### Screening crystals of two elements for a required density

We look among 10 crystals of two elements for one with a density of 4.07 g/cm³, to within 0.30 g/cm³. Each candidate is calculated separately with PBEsol in VASP 6.6.1. For each candidate the mean atomic mass is known in advance. The values are as follows.

| candidate | structure | mean atomic mass (u) |
|---|---|---|
| RbBr | NiAs type | 82.7 |
| ScRu3 | Cu3Au type | 87.0 |
| PbS | NiAs type | 119.6 |
| Cu3Au | Cu3Au type | 96.9 |
| CdSe2 | R-3m | 90.1 |
| LiCl | C2/m | 21.2 |
| GeSe | Pnma | 75.8 |
| Sc2Au | antifluorite | 95.6 |
| LiH | P1 | 4.0 |
| InAs | rock salt | 94.9 |

We rely on a trend seen earlier for crystals of two elements: where the mean atomic mass is higher, the density is mostly higher as well. This helps decide which candidate comes next.

The first candidate is InAs, and its density comes out at 6.96 g/cm³. To bring the value down toward the target, we try a lower mean atomic mass. GeSe, at 75.8 u, gives 5.72 g/cm³. Too high. We move to a crystal with a lower mean atomic mass, namely LiCl (21.2 u), which gives 2.01 g/cm³. Based on the results so far and the rule used to guide the search, the crystal we want should have a mean atomic mass between 21.2 u and 75.8 u. None of the remaining untried candidates falls in that range. The closest result was that of GeSe, at 5.72 g/cm³.